### A scan over the pressure to reach a wanted volume per atom for SiGe15 (Pm)

We want to find the pressure that brings the volume per atom of SiGe15 (Pm) to 21.67 Å³, give or take 0.04 Å³, using Tersoff in LAMMPS. Runs can be done at 0, 1, 2 and 3 GPa, but not at any setting in between or beyond.

Our starting point is 1 GPa, which gives 22.17 Å³.

The value we have is too high, and we know that pressure lowers the volume per atom. That points us to 3 GPa. This run gives 21.66 Å³.

That is close enough to the target of 21.67 Å³, so the search ends after two runs.

Between the runs, an interpolated estimate for exactly 21.67 Å³ is about 2.96 GPa.